## Picking one of the crystals that contain tellurium by its mean nearest-neighbour distance

We have 11 crystals that contain tellurium. We want one with a mean nearest-neighbour distance of 2.7160 Å, give or take 0.0200 Å. Each candidate is calculated in turn with RPBE in SIESTA.

For each candidate, the mean atomic mass is already known:

```
candidate         mean atomic mass (u)
CdTe (wurtzite)                    120
ZnHgTeSe (R3m)                     118
MgCdTe2 (P3m1)                      98
Cd3TeC (Pmmm)                       95
HgTe (wurtzite)                    164
ZnTe (wurtzite)                     96
ZnBe3TeSe2S (Cm)                    51
CdPbTeS (R3m)                      120
Hg5TeSe2S2 (R3m)                   135
Hg4TeSe3 (P-43m)                   146
CdPbTeSe (P3m1)                    132
```

For crystals that contain tellurium, mean atomic mass and mean nearest-neighbour distance tend to rise together. A higher mean atomic mass mostly means a larger mean nearest-neighbour distance. This trend steers the search.

The first candidate is Hg4TeSe3. Its mean nearest-neighbour distance comes out as 2.7472 Å. The last result is too high. So the next candidate has a lower mean atomic mass: Hg5TeSe2S2, at 135 u. It gives 2.7118 Å. This crystal is the one sought. The search took two runs.